The in-plane stress of Sn3Se2S4 (P-3m1) should come to −2.50 GPa, within 0.20 GPa. Runs with MACE-MPA-0+D3(BJ) in MACE 0.3.16 search for the biaxial strain in the (0001) plane that gives it. Runs are possible only at -1.5, -0.75, +0.75 and +1.5 %.

At +1.5 %, the first run gives 2.08 GPa. The current result is too high. This points to +0.75 %, because more stretching needs more tensile stress, and the run at +0.75 % gives 1.09 GPa. From the last two runs, a straight line points to about −1.97 %. Running at the nearest setting, −1.5 %, gives −2.52 GPa. The result is within tolerance, which ends the search after three runs.